We look for a band gap of 1.7 eV, within 0.1 eV, among 13 crystals that contain zinc. Each candidate is calculated in turn with LAK in VASP. Before these calculations, the structures had been relaxed with PBE. For every candidate the mean atomic mass is known in advance. It is given in the table below.

```
candidate   structure  mean atomic mass (u)
Zn3Cd5Se8          Cm                  86.9
ZnHgTeSe          R3m                 118.1
Mg2Zn3O5          R3m                  32.5
ZnHgBiBr         P3m1                 138.7
MgZn3HgTe5        R3m                 105.9
ZnSnO3           C2/m                  46.4
ZnHgBiI          P3m1                 150.5
Hf3Zn4W3         Amm2                 134.9
Zn2TeSe         P-4m2                  84.3
Mg2Zn2CoO5       Imm2                  31.8
ZnCd5Se5S          Pm                  87.9
ZnS          wurtzite                  48.7
MgZnSiO4         Imma                  26.0
```

Among crystals that contain zinc, a higher mean atomic mass has mostly gone with a smaller band gap in earlier results. The search uses this to pick candidates.

We start with ZnS. Its band gap comes out as 3.1 eV. Too high, so a higher mean atomic mass is wanted next. ZnCd5Se5S, with 87.9 u, gives 1.3 eV. A linear estimate through the last two points gives a mean atomic mass of about 79.2 u. The remaining crystal closest to that is Zn2TeSe, at 84.3 u. It comes out at 1.7 eV. Zn2TeSe comes out at 1.7 eV, close enough to 1.7 eV. In total three runs were needed.